For ZrO2 (P4_2/nmc), which biaxial strain in the (001) plane brings the density to 6.242 g/cm³, within 0.020 g/cm³? Each trial is a PBE calculation in GPAW 26.7.0. The available settings are -3.6, -2.4, -1.2 and 0 %. There are no runs at any other setting.

We start at 0 %. That gives 5.960 g/cm³. The value so far is too low. Since stretching a crystal usually lowers its density, the next setting to try is -2.4 %, on the side that this points to. It gives 6.184 g/cm³. Closer, but not there yet. Further in the same direction, at -3.6 %, we get 6.291 g/cm³. The search ends without a match. The target of 6.242 g/cm³ falls between the results for -3.6 % and -2.4 %, which are neighbours, but both miss the tolerance. -3.6 % comes closest with 6.291 g/cm³. Interpolating linearly gives about -3.1 % for the target.